The search runs over 12 crystals of four elements. The target formation energy is -0.9125 eV/atom, within 0.1000 eV/atom. One candidate at a time gets a PBE calculation in CP2K. Here is the mean nearest-neighbour distance of each candidate. We know these from earlier calculations.

```
candidate   structure  mean nearest-neighbour distance (Å)
Cd4TeSe2S        Amm2                                2.663
TaNb2CN2         Immm                                2.185
HfNi2MoSi8       P2/m                                2.381
TiNbCo9W         P4mm                                2.522
TaAl8CuRh2       Cmmm                                2.593
TiSnSe2S2          Cm                                2.508
Na2TaNbO6       Fm-3m                                2.144
TiCo6Si5Ge      P-6m2                                2.368
HfTaSiGe         Pmmm                                2.663
KLaTi2O6        I-42m                                2.105
NbCo3Ru3Mo         Pm                                2.591
InCuH2O2        P-4m2                                1.469
```

Here is a rule of thumb for crystals of four elements. When the mean nearest-neighbour distance is larger, the formation energy is mostly higher, too. Earlier results support this, and we use it to choose. The search begins with NbCo3Ru3Mo. Its formation energy is -0.0672 eV/atom. That is too high. So we want a crystal whose mean nearest-neighbour distance is smaller. We take TiCo6Si5Ge, with a mean nearest-neighbour distance of 2.368 Å. It gives -0.4215 eV/atom. A linear estimate from the last two points says the mean nearest-neighbour distance should be about 2.059 Å. The closest remaining candidate is KLaTi2O6, with 2.105 Å. Its result is -2.9844 eV/atom. That is too low. So we want a crystal whose mean nearest-neighbour distance is larger. We take TaNb2CN2, with a mean nearest-neighbour distance of 2.185 Å. It gives -0.8957 eV/atom. This meets -0.9125 eV/atom within the tolerance. So the search has found its crystal.